Locating the strain along the line at right angles to a shortest lattice vector under uniaxial stress at which GeBi2Te2S2 (single layer) attains a given band gap

At what strain along the line at right angles to a shortest lattice vector under uniaxial stress does the band gap of GeBi2Te2S2 (single layer) reach 1.011 eV, within 0.008 eV? We answer this with r2SCAN calculations in VASP 6.6.1. The calculations start from structures that had been relaxed with PBEsol. Runs are limited to 0, +0.8, +1.6 and +3.2 %, and no intermediate settings are available.

The initial calculation at 0 % yields 1.050 eV. A value that is too high at the outermost setting leaves only one direction for the search. The next run therefore used +1.6 %, and the value obtained was 0.979 eV. Drawing a straight line through the two most recent points gives about +0.88 % for the target. The closest setting we can use is +0.8 %, and it yields 1.013 eV. This value, 1.013 eV at +0.8 %, meets the target of 1.011 eV, so three runs were sufficient.